Calculations with VASP at the PBE level were carried out candidate by candidate to find which of 10 crystals that contain arsenic has a volume per atom of 17.60 Å³ within 0.30 Å³. The following table lists the mean atomic mass, already known, for each of the candidates.

| candidate | structure | mean atomic mass (u) |
|---|---|---|
| Mg6SbAs3 | Cm | 49 |
| CsAu3AsCl | P3m1 | 139 |
| GaSb7As4P4 | Pmm2 | 84 |
| BaCo2SbAsO8 | R3 | 45 |
| Mg2CuAsP | P3m1 | 44 |
| AlGaAsN | P-6m2 | 46 |
| MgCdGe2As4 | I-4 | 73 |
| Sr3Mn2As2P2 | C2/c | 65 |
| Al3As2P | C222 | 44 |
| TmNi2As2 | P3_221 | 87 |

Among crystals that contain arsenic, a higher mean atomic mass has mostly gone with a larger volume per atom in earlier results, and the choice of candidates is guided by this.

A first calculation for BaCo2SbAsO8 gives 14.53 Å³. Being too low, this led us to a candidate with a higher mean atomic mass, namely Sr3Mn2As2P2 (65 u), for which the calculation gives 25.26 Å³. On a linear estimate, the target should be met at a mean atomic mass near 51 u. Mg6SbAs3, with a mean atomic mass of 49 u, is the nearest of the remaining crystals and gives 22.97 Å³. As the result is too high, AlGaAsN was taken next because of its lower mean atomic mass, 46 u, and it gives 17.37 Å³. As this value agrees with 17.60 Å³ within the tolerance, this is the crystal sought, and the search ends here.